The question is which biaxial strain in the (010) plane brings the maximum atomic spin moment of Co2RhRu (Cm) to 1.48 μB, within 0.01 μB. Calculations with PBE in VASP 6.6.1 answer it. The set of possible settings is limited to -2, -1, 0, +1 and +2 %.

Run one is at 0 %. It gives 1.43 μB. That is too low. The direction is not yet clear, so a second run follows at +2 %. It gives 1.51 μB. Fitting a straight line to the last two points puts the target at about +1.2 %. The run at +1 %, the nearest option, gives 1.47 μB. This meets the target of 1.48 μB within the tolerance. The search stops after three runs.

The table lists every run described above, in the order made.

| strain (%) | max. spin moment of an atom (μB) |
|---|---|
| 0 | 1.43 |
| 2 | 1.51 |
| 1 | 1.47 |